# Search over biaxial strain in the (0001) plane for a target volume per atom in Cd2AsCl (P3m1)

At which biaxial strain in the (0001) plane does the volume per atom of Cd2AsCl (P3m1) come to 30.8 Å³, within 0.1 Å³? PBE calculations in ABINIT 10.8.3 were used to find out. No runs could be made outside the settings -1, 0, +1 and +2 %.

The search started at 0 %, which gave 31.1 Å³.
The last result was too high. The next setting, -1 %, was chosen on the side indicated by the fact that stretching a crystal usually gives it more volume. It gave 30.7 Å³.
The tolerance was met, and the search ended here.